Finding the right biaxial strain in its plane for the film height of ZnSnSe2 (single layer)

For ZnSnSe2 (single layer), we want a film height of 4.87 Å (within 0.01 Å) and ask which biaxial strain in its plane gives it. Calculations with PET-MAD-S 1.6 in UPET were used to find out. Our choice was restricted to the settings we could actually run, which were 0, +1.2, +2.4 and +3.6 %.

At 0 %, the result is 4.94 Å. The value from the first run, at the extreme setting, was too high. With only one direction left to go, we moved on to +2.4 %. This run gave 4.80 Å. From a straight line through the last two runs we expect the target at about +1.2 %. The nearest setting is +1.2 %, giving 4.87 Å. That is within the tolerance, so the search stops here.